For Ge3N4 (I-43d), we search for the share of Ge replaced by Si that gives a band gap of 5.476 eV, within 0.100 eV, using HSE06@PBE as implemented in GPAW 26.7.0. The calculations start from structures relaxed with PBE. We compute this quantity only at 0, 16.7, 50, 83.3 and 100 %.

At 83.3 %, the calculation yields 5.064 eV. This is too low, and a single run does not show which way to go, so we add a second run at 16.7 %, which gives 3.407 eV. A linear estimate from the last two runs puts the target near 100 %, so we run at 100 %, the closest available setting, and obtain 5.495 eV. The result meets the tolerance, and no further runs are needed.